The task is to find which of 12 crystals of space group P3m1 that contain oxygen has a minimum direct gap of 2.46 eV, within 0.10 eV. The minimum direct gap is computed with PW91 in FLEUR, one candidate at a time. The structures used here were first relaxed with PBE. The tabulated values were then calculated on those fixed structures. We already have the mean atomic mass for all candidates, as listed here.

```
candidate  mean atomic mass (u)
MgZn2CdO4                  41.4
YAlO3                      32.8
SrCeO3                     55.1
YScO3                      36.4
LaLuO3                     72.4
La2YScO6                   50.8
LaYO3                      55.2
MgZn2O3                    33.8
La2LuYO6                   63.8
MgZnO2                     30.4
LaAlO3                     42.8
LuYO3                      62.4
```

Among crystals of space group P3m1 that contain oxygen, a higher mean atomic mass has mostly gone with a larger minimum direct gap in earlier results, and this guides which candidate to try next. First up is La2YScO6, with a calculated minimum direct gap of 3.37 eV. Since the value is too high, the next choice is MgZn2CdO4, whose mean atomic mass of 41.4 u is lower. It yields 0.49 eV. According to a straight line through the two most recent results, the target corresponds to a mean atomic mass of about 47.8 u. The candidate closest to this value is LaAlO3, with 42.8 u, and it produces 2.52 eV. That meets the requirement, and this crystal is the one the search was after. The search took three runs.